## Tuning the volume per atom of TaO2F (P4_2/mmc) through the pressure

The task was to set the pressure so that TaO2F (P4_2/mmc) had a volume per atom of 14.78 Å³, within 0.02 Å³. Calculations with PET-MAD-S 1.6 in UPET 0.3.1 answered it. Runs were possible only at 0, 1.5, 3, 4.5 and 6 GPa.

The first run was at 6 GPa. It gave 14.53 Å³.

The current value was too low. The next step followed from the fact that pressure lowers the volume per atom. We chose 4.5 GPa. It gave 14.63 Å³.

The direction was right and the step too short. So we tried 3 GPa, further on. The value was 14.74 Å³.

The result improved but did not reach the target. At 1.5 GPa, further along, we got 14.85 Å³.

1.5 GPa and 3 GPa were neighbouring settings. The target of 14.78 Å³ lay between their results. Neither result was within the tolerance. The closer one was 3 GPa, at 14.74 Å³. A straight line between the two results reached the target at about 2.5 GPa.